At what biaxial strain in the (111) plane does the minimum optical phonon frequency of BaSnO3 (cubic perovskite) come to 129.0 cm⁻¹, within a tolerance of 0.5 cm⁻¹? Calculations with r2SCAN in the unnamed code are used to find out. Calculations for this entry are available only at -3, -2, -1 and 0 %.

Starting at 0 %, the calculation gives 131.6 cm⁻¹.

Too high at the extreme setting, so the next run moves inward. At -1 % the result is 128.9 cm⁻¹.

This result lies within the tolerance, and the search ends.

Exactly 129.0 cm⁻¹ would correspond, by interpolation between the runs, to about -0.96 %.